## Finding the biaxial strain in the (0001) plane that gives ZnO (wurtzite) a desired volume per atom

Using VASP with PBEsol, we looked for the biaxial strain in the (0001) plane at which ZnO (wurtzite) attains a volume per atom of 12.044 Å³, accepting results within 0.010 Å³. Runs are available at -0.8, 0, +0.8 and +1.6 % and at no other settings.

Our first calculation was done at 0 %. It yields 11.859 Å³. The value so far is too low. Since stretching a crystal usually gives it more volume, the next run moved to +1.6 %, which gave 12.040 Å³. This meets the target: at +1.6 %, the result is 12.040 Å³, after two runs in total.